Which share of Bi replaced by Sb gives LiInBi8Te14 (P2/m) the wanted lattice parameter b

To find the share of Bi replaced by Sb at which LiInBi8Te14 (P2/m) has a lattice parameter b of 4.3691 Å (within 0.0020 Å), I ran PBE+D3(BJ) calculations in VASP 6.6.1. We can run the calculations at 0, 12.5, 50 and 87.5 % and at no other setting.

Starting at 50 %, the result is 4.3265 Å.
This falls short of the target. A second run at 0 % is needed to see which way to move, and it gives 4.3753 Å.
The target lies between the results at 0 % and 50 %, so the next run is at 12.5 %, between the two. It gives 4.3643 Å.
The search ends without a match. The results for 0 % and 12.5 %, which are adjacent settings, bracket 4.3691 Å, yet both miss the tolerance. Best is 12.5 % with 4.3643 Å, and interpolating linearly gives about 7 %.